Suppose we need the maximum zone-centre phonon frequency without LO shift of SiGe (P3m1) to be 455.46 cm⁻¹, within 3.00 cm⁻¹. Calculations with PET-OMAD-S in UPET 0.3.1 tell us which biaxial strain in the (0001) plane achieves this. Calculations are available only at the following settings: 0, +1.2, +2.4 and +3.6 %.

The search opens with a run at 0 %, which gives 475.90 cm⁻¹. Starting at the limit of the range, the first run gave too high a value. The remaining settings all lie on one side of it. Of these, +2.4 % comes next. Its run gives 450.52 cm⁻¹.

With the target enclosed by the results at 0 % and +2.4 %, we choose +1.2 % between them and obtain 463.10 cm⁻¹. Between +1.2 % and +2.4 % the result passes through 455.46 cm⁻¹, but no available setting lies close enough to it. The best we can offer is +2.4 %, which gives 450.52 cm⁻¹. If the results change linearly between the two settings, the target would be met at about +1.9 %.